This search covers 10 crystals of three elements. It looks for an effective electron mass of 0.587 mₑ, within 0.020 mₑ. Each run is an r2SCAN+D3(BJ) calculation in GPAW for a single candidate. The calculations used structures relaxed earlier with PBE. For each candidate, the minimum direct gap was calculated earlier. The table below collects these values.

```
candidate     structure  minimum direct gap (eV)
KNaO       half-Heusler                      2.4
AlGa5As6           C222                      0.9
Ga6As5P              Cm                      0.9
BaSrF4           P4/mmm                      7.1
ZnSiCl6             R-3                      2.7
GaAlSb2            P3m1                      0.6
Ga2AsP             P3m1                      1.1
GaBP2               R3m                      1.4
K2SiF6            Fm-3m                      8.2
Cs3RbF4            Cmmm                      5.9
```

For crystals of three elements, earlier results link the minimum direct gap to the effective electron mass. A larger minimum direct gap mostly means a larger effective electron mass. Candidates are chosen accordingly. AlGa5As6 is calculated first. It gives 0.050 mₑ. The value lies below the target. So the next candidate should have a larger minimum direct gap. K2SiF6 is chosen, at 8.2 eV. Its result is 0.576 mₑ. The condition is fulfilled by this crystal. No further candidates are examined.